Out of 11 crystals of space group Pm, we want the one with a mean nearest-neighbour distance of 2.3601 Å, within 0.0200 Å. Calculations use PBEsol in VASP and treat one candidate at a time.

As a guide we use the mean atomic mass, known for all candidates and listed below.

| candidate | mean atomic mass (u) |
|---|---|
| La2ScAlO6 | 44.58 |
| V2Co3PtSi2 | 66.24 |
| Y2GaBAs4 | 69.75 |
| SiGeSn2 | 84.53 |
| Al3GaSb3As | 73.86 |
| Mg4TeSe2S | 51.85 |
| Ti3Al5Co4 | 42.85 |
| NiPt4WMoSi5 | 104.94 |
| AlGa3AsN3 | 44.14 |
| Sc6AlIn3N10 | 39.06 |
| Si4GeSnC2 | 40.96 |

Among crystals of space group Pm, a higher mean atomic mass has so far mostly gone with a larger mean nearest-neighbour distance. This guides the choice of the next candidate.

1. We start with NiPt4WMoSi5 and obtain 2.4263 Å.
2. The value exceeds the target, so SiGeSn2, with a lower mean atomic mass of 84.53 u, comes next and gives 2.5363 Å.
3. Here the trend breaks down: SiGeSn2 ends up further from the target. We keep in mind that the mean atomic mass is only a rough guide and continue. Being above the target, this result leads us to Y2GaBAs4, which has a lower mean atomic mass of 69.75 u. The calculation returns 2.3683 Å.

We have found the crystal we were looking for, after three runs.